Which of these 13 crystals of space group Imm2 that contain sulfur has an effective hole mass of 0.146 mₑ, within 0.020 mₑ? To answer that, the candidates were calculated one at a time with PBEsol in VASP. Here is the band gap of each candidate, taken from earlier calculations:

```
candidate      band gap (eV)
MgHg2S3                 0.54
Zn2BeSe2S               2.00
ZnCd3SeS3               0.97
Zn7SeS6                 1.77
Cd3SeS2                 0.76
Mg5SeS4                 2.81
Mg5ZnHg2Se4S4           1.26
Cd7Se6S                 0.51
MgZn2S3                 2.43
Mg2Pb3SeS4              0.69
Be8S7O                  2.58
ZnCd2SeS2               1.03
Zn3Se2S                 1.43
```

A helpful pattern from earlier work on crystals of space group Imm2 that contain sulfur is that those with a larger band gap mostly have a larger effective hole mass. We can use that to decide which candidate to try. I started with Zn3Se2S, which gives 0.259 mₑ. This is more than the target, which points toward a smaller band gap. ZnCd3SeS3, with 0.97 eV, gives 0.285 mₑ. The rule of thumb did not hold for ZnCd3SeS3, whose value moved away from the target. The band gap is only part of the picture, and the search goes on. To bring the result down, Cd7Se6S was tried, having a smaller band gap of 0.51 eV. It gives 0.151 mₑ. This crystal is the answer, since its result is within the tolerance of the target.